I look among 11 carbon-doped crystals that contain nitrogen for one with a substitution energy of 4.032 eV within 0.080 eV, calculating each candidate in turn with r2SCAN in VASP.

The change in volume per atom of each candidate is known from earlier calculations and is listed below.

| candidate | crystal structure | defect | change in volume (%) |
|---|---|---|---|
| InAlN2 | P3m1 | C-doped, cell of 36 atoms | 0.6 |
| Li3N | P6/mmm | C-doped, cell of 32 atoms | 2.5 |
| Hf3N4 | I-43d | C-doped, cell of 28 atoms | 0.4 |
| YSc4N5 | R-3m | C-doped, cell of 30 atoms | 0.8 |
| Zr2HfTiN2 | Amm2 | C-doped, cell of 24 atoms | 0.7 |
| Ga4InN5 | I-4 | C-doped, cell of 30 atoms | 0.8 |
| GaAlN2 | Cm | C-doped, cell of 24 atoms | 1.5 |
| Al6P5N | P31m | C-doped, cell of 36 atoms | -3.0 |
| Si2GeN4 | R3m | C-doped, cell of 28 atoms | 1.1 |
| Sc3ZrN4 | Pm-3m | C-doped, cell of 32 atoms | 0.7 |
| GaN | zinc blende | C-doped, cell of 32 atoms | 0.7 |

My choice was guided by earlier results for carbon-doped crystals that contain nitrogen. In these, a larger change in volume per atom mostly comes with a higher substitution energy.

Starting with C-doped YSc4N5, I obtain a substitution energy of 4.319 eV.

That is too high, so I take a crystal with a smaller change in volume per atom next: C-doped Hf3N4, with 0.4 %. It gives 3.652 eV.

The last two results, joined by a straight line, suggest a change in volume per atom of about 0.6 %. I take C-doped InAlN2 (0.6 %) as the nearest candidate left and get 4.011 eV.

This crystal meets the target of 4.032 eV, which ends the search.